The question here is which thickness of a film with (11-20) faces gives Si2GeC (R3m) a surface energy of 0.555 J/m², within 0.010 J/m². We calculate the surface energy with PBEsol, using GPAW. For this question, the available settings are 5, 6.7, 8.4 and 10 Å, and we cannot compute any values in between.

We begin with a run at 5 Å, which gives 0.813 J/m². I start at one end of the range, and the result is too high. This leaves settings on one side only. With 8.4 Å, the value becomes 0.628 J/m². We are moving the right way but have not yet reached the target, so we continue to 10 Å and obtain 0.552 J/m². The search stops here, with three runs in total, because this value matches 0.555 J/m² closely enough.